Among 12 films with (110) faces we look for a crystal whose electron affinity is 4.18 eV to within 0.08 eV. Each candidate is calculated separately with WC, using GPAW. The structures used here come from an earlier relaxation with PBEsol.

For each candidate, the table lists the band gap obtained in earlier calculations.

| candidate | crystal structure | film | band gap (eV) |
|---|---|---|---|
| B3P2N(110) | – | 10 Å, N at the surface | 0.7 |
| InSb(110) | zinc blende | 6.9 Å | 0.2 |
| InP(110) | zinc blende | 14.5 Å | 1.0 |
| Rb2Tl3I5(110) | – | 15 Å, Rb at the surface | 1.7 |
| Hg2SeS(110) | – | 9 Å, S at the surface | 0.6 |
| ZrO2(110) | – | 7 Å, Zr at the surface | 3.1 |
| InCuSe2(110) | I-42d | 4.1 Å | 1.4 |
| SiGe(110) | zinc blende | 9.8 Å, H-capped | 1.1 |
| BN(110) | zinc blende | 5.1 Å | 2.4 |
| Zr3W2O10(110) | – | 7 Å, W at the surface | 0.2 |
| Zr3Hf2O10(110) | – | 7 Å, Hf at the surface | 3.3 |
| TlI(110) | – | 15 Å, Tl at the surface | 1.4 |

For films with (110) faces, earlier results suggest that a larger band gap usually comes with a smaller electron affinity, so the choice follows that trend. The search begins with Zr3W2O10(110), and the result is 4.79 eV. The last value is too high. Choosing a larger band gap leads to SiGe(110), with a band gap of 1.1 eV, which gives 3.32 eV. Linear estimate from the last two results: the target should lie at a band gap near 0.6 eV. The closest remaining candidate is Hg2SeS(110), with 0.6 eV. Its result is 4.94 eV. Joining the last two results by a straight line gives a band gap of about 0.8 eV for the target. Among those left, B3P2N(110) is closest, at 0.7 eV, and it gives 4.25 eV. Its result lies within the tolerance, so this is the crystal that was looked for.